**Ba2PdO3 (Immm): adjusting share of Ba replaced by Ca to reach a chosen lattice parameter a**

Goal: find the share of Ba replaced by Ca at which the lattice parameter a of Ba2PdO3 (Immm) reaches 3.561 Å, within 0.030 Å. We run vdW-DF-cx calculations in SIESTA. The setup allows runs at 0, 25, 50, 75 and 100 % and at no other settings.

The run at 100 % gives 3.267 Å.

The value from the first run, at an end of the range, is too low. The search therefore continues on the remaining side with 50 %, and the result is 3.568 Å. This is within the tolerance, so the search stops here.